Finding the biaxial strain in the (001) plane that gives SnPb5Se2S4 (P1) a chosen volume per atom

At which biaxial strain in the (001) plane does the volume per atom of SnPb5Se2S4 (P1) reach 25.96 Å³, within 0.04 Å³? Calculations with PBEsol in the unnamed code answer this. Runs are possible at -0.5, 0, +0.5 and +1 %, and not at any setting in between.

The result of the first run, at 0 %, is 26.22 Å³.

It is known that stretching a crystal usually gives it more volume. As the value obtained so far is too high, the search moves to -0.5 %, and the result there is 25.98 Å³. Since this falls within the tolerance, the search is complete after two runs.